At which strain along [0001] under uniaxial stress does the density of PtTe2 (CdI2 type) reach 9.87 g/cm³, within 0.01 g/cm³? You answer this with rev-vdW-DF2 calculations in VASP. You can run the calculation only at 0, +1, +2 and +3 %.

Run one uses 0 % and returns 9.94 g/cm³.

The current value is too high. From physics we know that stretching a crystal usually lowers its density, so +2 % is the sensible next choice. It yields 9.81 g/cm³.

A straight line through the two latest points meets the target at roughly +1.1 %. At +1 %, the nearest setting, the result is 9.87 g/cm³.

This lies within the tolerance, so the search stops.